Among 13 crystals of three elements, the aim is an effective hole mass of 0.603 mₑ (tolerance 0.060 mₑ). Candidates are calculated one by one using r2SCAN in the unnamed code.

Previous calculations provide the following values of band gap for the candidates:

```
candidate                  band gap (eV)
LaScO3 (cubic perovskite)            3.3
Ba5SeS4 (C2/m)                       2.5
Ba3SiSe (P3m1)                       0.6
MnCd3Se4 (Pmm2)                      1.2
ThNa2F6 (P-62m)                      7.3
NaAgTe (P4/nmm)                      1.0
ScNbO4 (I4_1/a)                      3.8
Al3SbAs2 (I-4m2)                     1.5
K3Na2Br5 (I4/mmm)                    4.8
ZnCd2Te3 (Cmc2_1)                    1.4
Na2Ag7P3 (C2/m)                      0.9
LiGaSe2 (I-42d)                      2.7
LuGaO3 (C2/m)                        3.5
```

Prior data on crystals of three elements link a larger band gap with a larger effective hole mass in most cases. This relation directs the search.

1. The search begins with NaAgTe. Its calculated effective hole mass is 0.290 mₑ.
2. The value is too low. Next comes ZnCd2Te3, with a larger band gap of 1.4 eV, giving 0.259 mₑ.
3. The rule of thumb fails for ZnCd2Te3, whose result moved away from the target. The band gap alone does not decide the outcome. Since the value lies below the target, we choose Ba5SeS4, a crystal with a larger band gap (2.5 eV). It returns 0.628 mₑ.

The search concludes with this crystal, which matches the target.